The question addressed here is at which biaxial strain in the (001) plane the mean nearest-neighbour distance of Pt5Se4 (P2_1/c) comes to 2.409 Å within 0.002 Å. Calculations with PBEsol in VASP provide the answer. Runs can be carried out at -4.5, -3, -1.5 and 0 %, and at no other setting.

At 0 %, the initial run gives 2.436 Å. Physical reasoning fixes the next step. The present value is too high, and stretching a crystal usually moves its atoms apart, so the search continues with -1.5 %, giving 2.423 Å. The last two runs, joined by a straight line, point to roughly -3.1 %. At -3 %, the closest setting that can be used, the result is 2.408 Å. This is within the tolerance, and the search ends after three runs.